Searching crystals of space group R-3m that contain cobalt for a wanted density of states near the Fermi level

We search 9 crystals of space group R-3m that contain cobalt for a density of states near the Fermi level of 1.10 states/eV per atom, within 0.03 states/eV per atom, using PW91 calculations in FLEUR MaX-R8.1, one candidate after another. The crystal structures were relaxed beforehand with PBE, a different method from the one used for these values. The mean atomic mass of each candidate is already known and is listed below:

| candidate | mean atomic mass (u) |
|---|---|
| Co3Ir | 92 |
| Co3Pd | 71 |
| Co3Cu | 60 |
| CoRuSi4 | 45 |
| Fe2Co4SiSb | 62 |
| ZnCoO2 | 39 |
| Al4CoAgRu2 | 60 |
| Fe2Co4SiPb | 73 |
| Co3Rh | 70 |

Earlier results for crystals of space group R-3m that contain cobalt show that those with a higher mean atomic mass mostly have a higher density of states near the Fermi level, and this guides the choice.

1. As a first candidate, Al4CoAgRu2 gives 0.42 states/eV per atom.
2. Too low. A higher mean atomic mass is needed, so Co3Ir (92 u) is next, giving 1.34 states/eV per atom.
3. Since the result is too high, we pick a crystal with a lower mean atomic mass, namely Fe2Co4SiPb (73 u), and get 0.62 states/eV per atom.

The search ends here with no crystal found. The results and the guiding rule indicate that reaching the target of 1.10 states/eV per atom would need a mean atomic mass between 73 u and 92 u. None of the remaining candidates has a mean atomic mass in that interval. Closest was Co3Ir, at 1.34 states/eV per atom.